Screening crystals of four elements for a target value of effective hole mass

Which of 11 crystals of four elements has an effective hole mass of 1.319 mₑ, within 0.100 mₑ? Calculations with LDA in SIESTA 5.4.2 answer this, one candidate at a time. The minimum direct gap of each candidate is already known from earlier calculations and is listed in the following table.

| candidate | structure | minimum direct gap (eV) |
|---|---|---|
| ScAlGa2O6 | Cm | 3.48 |
| LiScZr2O6 | C2/m | 3.36 |
| Ti4PdPt3Sn4 | P-43m | 0.78 |
| Ba3Y2O5F2 | I4/mmm | 3.64 |
| Mg3Ga2Cl2O5 | I4/mmm | 2.25 |
| Sn4TeSeS2 | Pm | 0.68 |
| MgZnW2O8 | P2 | 3.12 |
| InSb2BrO4 | P4/mmm | 1.50 |
| CuAu2PS4 | I-4 | 0.63 |
| Mg4SiSnO8 | P3m1 | 2.98 |
| Mg2Zn5CdO8 | Cm | 0.99 |

The candidates are chosen with a rule drawn from earlier results for crystals of four elements, in which those with a larger minimum direct gap have mostly shown a larger effective hole mass.

Taking InSb2BrO4 as the first candidate, we obtain an effective hole mass of 0.657 mₑ.

This is too low, so a crystal with a larger minimum direct gap comes next: Mg4SiSnO8, whose minimum direct gap is 2.98 eV. It gives 3.322 mₑ.

Being too high, this points towards a smaller minimum direct gap. The candidate Mg3Ga2Cl2O5, with a minimum direct gap of 2.25 eV, gives 1.264 mₑ.

This meets the target 1.319 mₑ within the tolerance, and the search among the crystals concludes after three runs.